## Films that contain lanthanum: screening by surface energy

Using PET-MAD-S 1.6 in UPET, candidates from 9 films that contain lanthanum are calculated one after the other until one has a surface energy within 0.020 J/m² of 0.700 J/m². Previous calculations give these mean nearest-neighbour distances for the candidates.

| candidate | crystal structure | film | mean nearest-neighbour distance (Å) |
|---|---|---|---|
| LaYO3(11-20) | P3m1 | 7.6 Å | 2.22 |
| LaBi3(111) | Cu3Au type | 8.7 Å | 3.32 |
| LaB12(001) | Fm-3m | 7.6 Å | 1.75 |
| LaS(001) | rock salt | 11.6 Å | 2.87 |
| LaZnAgAs2(11-20) | P3m1 | 4.3 Å | 2.59 |
| LaZnSbO(100) | P4/nmm | 4.2 Å | 2.43 |
| RbLaS2(11-20) | R-3m | 8.5 Å | 2.89 |
| LaC2(110) | I4/mmm | 11.0 Å | 1.74 |
| NaLaTi2O6(100) | I-42m | 8.2 Å | 1.98 |

Previous data on films that contain lanthanum link a larger mean nearest-neighbour distance to a lower surface energy in most cases, and that steers which candidate comes next.

First candidate: LaS(001), with a surface energy of 0.615 J/m².

The result lies below the target, so the search moves to a smaller mean nearest-neighbour distance. LaZnAgAs2(11-20), at 2.59 Å, gives 0.688 J/m².

Close enough to 0.700 J/m². This crystal is the one, found after two runs.